For AlN (wurtzite), the biaxial strain in the (0001) plane that brings the minimum direct gap to 4.57 eV within 0.02 eV was sought through calculations with LDA in GPAW. Calculations can be performed only at the following settings: -2.25, -1.5, -0.75 and 0 %.

Initially, a value of 4.41 eV was obtained at 0 %. With the first run placed at the end of the range and its value found to be too low, the settings on one side were excluded. The calculation at -0.75 % followed and gave 4.57 eV. The value agrees with the target of 4.57 eV within the tolerance, and the search was therefore stopped after two runs.